At which biaxial strain in the (0001) plane does the density of MgSiO3 (R-3) reach 3.860 g/cm³, within 0.010 g/cm³? Calculations with PBEsol in VASP are used to answer this. Calculations are available at -1.5, 0, +1.5 and +3 % and at no other settings.

A first calculation is made at +1.5 % and returns 3.687 g/cm³. It is known that stretching a crystal usually lowers its density. Given a value that is too low, the search turns to 0 %, where the result is 3.773 g/cm³.

According to a straight line through the two most recent results, the target lies at about -1.5 %. Since the nearest setting available is -1.5 %, the next run is made there and gives 3.862 g/cm³. That is close enough to the target of 3.860 g/cm³, so no further run is needed.